For BeCd2HgTe4 (Pm), the aim is to find the biaxial strain in the (010) plane at which the in-plane stress comes to -1.2 GPa within 0.1 GPa. Calculations with PET-MAD-S 1.6, carried out in UPET, settle the matter. The search is confined to the settings -1.5, -0.75, +0.75 and +1.5 %, since these are the only ones at which a run can be made.

The search opens with a run at -0.75 %, which gives -0.6 GPa. It is known that more stretching needs more tensile stress. With the current value too high, this fixes the side on which the search must continue, and the run with -1.5 % returned -1.2 GPa. The value is within the tolerance, so the search stops at this point.